**Locating the biaxial strain in the (0001) plane at which HfSe2 (CdI2 type) reaches the wanted density**

Task for HfSe2 (CdI2 type): tune the biaxial strain in the (0001) plane until the density hits 7.590 g/cm³, within 0.020 g/cm³. All runs use PBE+D3(BJ) in GPAW. The only settings we can calculate are -1.6, -0.8, 0, +0.8 and +1.6 %.

We begin with -1.6 %, which yields 7.904 g/cm³. We know that stretching a crystal usually lowers its density. With the value too high, the next setting is -0.8 %, and it returns 7.800 g/cm³. A straight line through the last two runs reaches the target at about +0.82 %. The nearest available setting is +0.8 %, and it gives 7.601 g/cm³. The value is close enough to 7.590 g/cm³, so the search closes after three runs.